Which of the 8 crystals that contain tin has a density of states near the Fermi level of 0.296 states/eV per atom, within 0.010 states/eV per atom? To answer this, candidates were calculated one after another with LDA+SOC in GPAW 26.7.0. Prior to these calculations, all structures were relaxed with PBEsol. The mean atomic mass, which is already known for every candidate, is listed below.

| candidate | mean atomic mass (u) |
|---|---|
| MgSn3S4 (Pm-3m) | 63.6 |
| Ag3Au3Sn2 (Pm) | 144.0 |
| ZnSn3S4 (Pm-3m) | 68.7 |
| Cu3Ag3Sn2 (Pm) | 94.0 |
| GeSn2C (Pmm2) | 80.5 |
| CdSn3S4 (Pm-3m) | 74.6 |
| RuSn2 (I4/mcm) | 112.8 |
| Si2GeSn (R3m) | 61.9 |

Earlier data for crystals that contain tin suggest that the mean atomic mass and the density of states near the Fermi level vary together: where the mean atomic mass is higher, the density of states near the Fermi level is mostly higher as well. The choice of candidates followed this pattern.

The first candidate, CdSn3S4, gave a density of states near the Fermi level of 0.168 states/eV per atom. To raise the value, a candidate with a higher mean atomic mass was selected. Cu3Ag3Sn2, with 94.0 u, gave 0.291 states/eV per atom. This crystal thus satisfies the target of 0.296 states/eV per atom and concludes the search.